Target: an effective hole mass of 1.020 mₑ, within 0.040 mₑ, among 12 crystals that contain gallium. Candidates are computed one by one using PBEsol in Quantum ESPRESSO. From earlier calculations, the candidates have the following minimum direct gaps:

| candidate | minimum direct gap (eV) |
|---|---|
| AlGa2AsP2 (I-4m2) | 1.353 |
| Ga3BP4 (R3m) | 0.753 |
| ScAlGa2N4 (P-4m2) | 2.513 |
| Y2ScGaN4 (C2/m) | 1.277 |
| GaCuS2 (P6_3/mmc) | 0.518 |
| YGaO3 (Pnma) | 4.008 |
| AlGaIn2P4 (I-4) | 1.420 |
| AlGa5P6 (C222) | 1.501 |
| Mg2GaAgSe4 (I-42m) | 1.328 |
| MgAlGaO4 (R3m) | 2.956 |
| ScAl2GaN4 (I-4) | 3.333 |
| Ga3P2N (Cmc2_1) | 1.665 |

Earlier results show that, for crystals that contain gallium, the effective hole mass is mostly larger when the minimum direct gap is larger. This guides which candidate comes next. For ScAlGa2N4, the first candidate, the result is 0.896 mₑ. Too low. Next is MgAlGaO4, with the larger minimum direct gap of 2.956 eV, giving 1.024 mₑ. The result is within tolerance, so this is the crystal sought, and the search ends after two runs.